### Picking a candidate from crystals that contain tungsten with a given Young's modulus

Out of 11 crystals that contain tungsten, the goal is one with a Young's modulus of 112.0 GPa, within 0.9 GPa. Candidates are calculated one after another with PBE+D3(BJ) in VASP 6.6.1.

Earlier calculations give the following formation energies for the candidates:

```
candidate   structure  formation energy (eV/atom)
WMoTe2S2           Cm                       −0.52
W2SeS3           P3m1                       −0.84
WMoS4           P-6m2                       −0.98
WMoO4           P-6m2                       −1.90
WMoSe4          P-6m2                       −0.62
WMoS2O2         P-6m2                       −1.30
WMoSe3S          P3m1                       −0.71
WMoTe4          P-6m2                       −0.17
TaWS4           P-6m2                       −1.04
W3MoTe2Se6       Pmm2                       −0.45
WSeS            P-6m2                       −0.74
```

Looking at earlier results for crystals that contain tungsten, the ones with a higher formation energy mostly show a lower Young's modulus, so the formation energy serves as a guide in the choice. The calculation for WMoSe3S, the first candidate, gives 106.8 GPa. Too low. A lower formation energy should help, so W2SeS3 is next, with a formation energy of −0.84 eV/atom, and it gives 116.6 GPa. Drawing a straight line through the last two points, the target sits near a formation energy of −0.78 eV/atom. The closest remaining crystal is WSeS, at −0.74 eV/atom, which gives 113.7 GPa. The search stops here with nothing found. Based on the runs so far and the rule used to pick candidates, the formation energy of the crystal we are looking for has to be between −0.74 eV/atom and −0.71 eV/atom. Of the candidates not yet tried, none lands inside that window. For reference, the best we saw was 113.7 GPa for WSeS.